### Finding the pressure that gives LaCuO2 (R-3m) a chosen lattice parameter a

The question is which pressure gives LaCuO2 (R-3m) a lattice parameter a of 3.6538 Å, with a tolerance of 0.0080 Å. Runs with PBEsol in VASP 6.6.1 settle it. The calculations cover only the settings 0, 4, 8 and 16 GPa.

The search opens with a run at 0 GPa. It yields 3.8189 Å.
The value so far is too high. Since pressure usually shortens the lattice parameters, the next run moves to 8 GPa, which gives 3.7263 Å.
Drawing a straight line through the last two results, we expect the target at about 14.3 GPa. The nearest setting we can use is 16 GPa, which yields 3.6530 Å.
The result is close enough to the target of 3.6538 Å, so no further run is needed.

The table that follows records each of these runs, arranged in the order in which they took place.

| pressure (GPa) | a (Å) |
|---|---|
| 0 | 3.8189 |
| 8 | 3.7263 |
| 16 | 3.6530 |